This section searches 13 crystals that contain tin for one with a band gap of 2.8 eV. A deviation of 0.1 eV is allowed. Each candidate is calculated separately with PBEsol in CP2K 2026.2. A relaxation with r2SCAN was done first. The calculations here use the resulting structures.

The mean atomic mass is already known for every candidate. It is listed in the table below.

| candidate | structure | mean atomic mass (u) |
|---|---|---|
| Si7Sn9 | P3m1 | 79.1 |
| GeSnO4 | I4_1md | 42.6 |
| HfSnO4 | I4_1md | 60.2 |
| Hf3SnO8 | Immm | 65.2 |
| CuAg5Sn6 | R-3 | 109.6 |
| NaLaSn2O6 | P4/mmm | 49.5 |
| CdSnS2 | Pmmm | 73.8 |
| Si2SnO6 | C2 | 30.1 |
| Ba2Sn3PbO9 | P4/mmm | 65.5 |
| Sr2TiSnO6 | P4/mmm | 43.8 |
| WSnO5 | Cm | 54.6 |
| HfSn3O8 | I-42m | 55.2 |
| Ge5SnN8 | Pm | 42.4 |

Among crystals that contain tin, a higher mean atomic mass mostly goes with a smaller band gap. This is known from earlier results. It helps us choose the next candidate.

1. For the first run, I chose GeSnO4. Its calculated band gap is 1.0 eV.
2. This is too low. The next choice is Si2SnO6, which has a lower mean atomic mass of 30.1 u. Its result is 3.5 eV.
3. Following a linear estimate, the target should lie at a mean atomic mass of about 33.6 u. No remaining crystal is closer to this than Ge5SnN8, at 42.4 u. Its result is 1.6 eV.

After three runs, no matching crystal was found. The search rule and the earlier results set the expected mean atomic mass between 30.1 u and 42.4 u. However, no untried candidate has a mean atomic mass in this interval. The nearest result belongs to Si2SnO6, with a value of 3.5 eV.